The goal is a lattice parameter b of 4.6189 Å for Al6CoCu4Ir (P2/m), with a tolerance of 0.0060 Å, and the setting we vary is the pressure. Each run is a PBEsol calculation in VASP. The set of possible runs is limited to 0, 4, 8 and 12 GPa.

We start at 0 GPa and get 4.6982 Å. The current value is too high. It is known that pressure usually shortens the lattice parameters. Following that, the next setting is 8 GPa, with a result of 4.6292 Å. We're closer but still short of the target, so we go on to 12 GPa. That gives 4.6001 Å. Here we run out of settings. The target, 4.6189 Å, falls between the results for 8 GPa and 12 GPa, which sit next to each other in the list, yet both miss the tolerance. The nearest is 8 GPa with 4.6292 Å, and a linear estimate between them puts the target at roughly 9.4 GPa.